# A target band gap among films that contain aluminium

Which of 12 films that contain aluminium has a band gap of 1.53 eV, within 0.20 eV? We calculate the band gap candidate by candidate with r2SCAN in VASP. Before the search starts, we list the mean nearest-neighbour distance of each candidate from earlier calculations.

```
candidate        crystal structure    film  mean nearest-neighbour distance (Å)
AlInP2(100)                 Pmn2_1   6.0 Å                                2.378
AlInAs2(10-10)               P-3m1  13.3 Å                                2.609
TaAlSiC(11-20)                 R3m   6.1 Å                                2.113
Al2GaSb3(11-20)               P3m1   6.5 Å                                2.659
YAlO3(11-20)                  R-3c  10.5 Å                                1.932
Al4Cu(110)                  I4/mmm   6.0 Å                                2.651
AlNiCu(110)                   I4mm   8.2 Å                                2.414
Al3NiCuPt(110)                P4mm   8.4 Å                                2.502
AlInTl2Se4(100)              I-42m   4.0 Å                                2.676
GaAlAs2(010)                    Cm   8.0 Å                                2.421
ScAlO3(11-20)                  R3c   7.6 Å                                1.893
AlInO3(10-10)             P6_3/mmc  11.4 Å                                1.909
```

Among films that contain aluminium, a larger mean nearest-neighbour distance has mostly gone together with a smaller band gap in earlier results, and the search makes use of this. For ScAlO3(11-20), the first candidate, we obtain a band gap of 4.27 eV. Too high. Next comes AlInP2(100), with a larger mean nearest-neighbour distance of 2.378 Å. We obtain 1.47 eV. With its value inside the tolerance around the target of 1.53 eV, this crystal completes the search after two runs.